Problem: at which share of S replaced by Se does the lattice parameter a of Li3PS4 (I-42m) reach 5.8340 Å, within 0.0200 Å? Calculations with PBE+D4 in CP2K answer this. Results can be obtained for 0, 25, 50, 75 and 100 %, and for no other settings.

To begin, 100 % is tried, giving 5.9165 Å. Result of the first run: too high, at an extreme setting. That leaves the settings on one side only. Next: 75 %, which gives 5.8210 Å. Here the result meets the target of 5.8340 Å within the tolerance, and the search is finished. For exactly 5.8340 Å, interpolation between the runs suggests about 78.4 %.